At what share of Br replaced by Cl does the lattice parameter a of TlBr (rock salt) reach 6.509 Å, to within 0.010 Å? We answer this with calculations using PBEsol in GPAW. Only the settings 0, 25, 50, 75 and 100 % are open to calculation, so the search proceeds over this list alone.

Our first run is made at 50 %, and it gives 6.446 Å.

Because the value is too low and one point fixes no direction, we take a second point at 25 %, where we find 6.503 Å. This falls within the tolerance, and with it the search ends after two runs in all.